A search over crystals of space group P3m1 for a chosen value of density

Our task is to find, among 11 crystals of space group P3m1, a crystal whose density is 4.995 g/cm³, within 0.200 g/cm³. Each candidate is calculated in turn with LDA, using GPAW 26.7.0. For every candidate the mean atomic mass is known beforehand, and we list it below.

| candidate | mean atomic mass (u) |
|---|---|
| Al3GaB2N6 | 21.4 |
| Co2NiSn2 | 82.8 |
| Zn4TeSeS2 | 66.5 |
| Si3Ge2C | 40.3 |
| Al2AsP | 40.0 |
| BeCdSeS | 58.1 |
| GaAlSb2 | 85.1 |
| GaBAsP | 46.6 |
| GeSn2Se2S | 83.3 |
| HfTaNbC3 | 81.4 |
| CaZn3S4 | 45.6 |

Earlier results for crystals of space group P3m1 show that those with a higher mean atomic mass mostly have a higher density. We use this to guide the choice.

The search opens with GeSn2Se2S. Its density is 5.960 g/cm³. The result is above the target. We therefore try HfTaNbC3, with a lower mean atomic mass of 81.4 u, and obtain 12.144 g/cm³. For HfTaNbC3, the result went the wrong way despite the rule of thumb. Clearly the mean atomic mass does not decide everything, and the search goes on. Since we are above the target, we choose a crystal with a lower mean atomic mass. Al3GaB2N6, at 21.4 u, gives 3.918 g/cm³. The result is below the target. We therefore try Al2AsP, with a higher mean atomic mass of 40.0 u, and obtain 3.131 g/cm³. Contrary to the rule of thumb, Al2AsP took us further from the target. The mean atomic mass is evidently not the only factor, so we carry on. Since we are below the target, we choose a crystal with a higher mean atomic mass. BeCdSeS, at 58.1 u, gives 4.835 g/cm³. This is the crystal we were looking for, and the search ends here after five runs.